This search addresses the biaxial strain in the (100) plane at which Ba2TaBiO6 (C2/m) attains a volume per atom of 15.449 Å³ (tolerance 0.020 Å³), using VASP at the PBEsol level. The accessible settings were limited to -1.5, -1, -0.5 and 0 %, and no intermediate values were considered.

An initial run at 0 % yields 15.667 Å³. The value obtained so far was too high. Since stretching a crystal usually gives it more volume, the search was moved to -0.5 %, where 15.563 Å³ was obtained.

Linear estimation based on the last two runs gives a setting of about -1.05 %. The run at -1 %, the closest available, results in 15.461 Å³. The result falls within the tolerance, and the search was terminated at this point.

The runs are summarized below in chronological order.

```
strain (%)	volume per atom (Å³)
0	15.667
-0.5	15.563
-1	15.461
```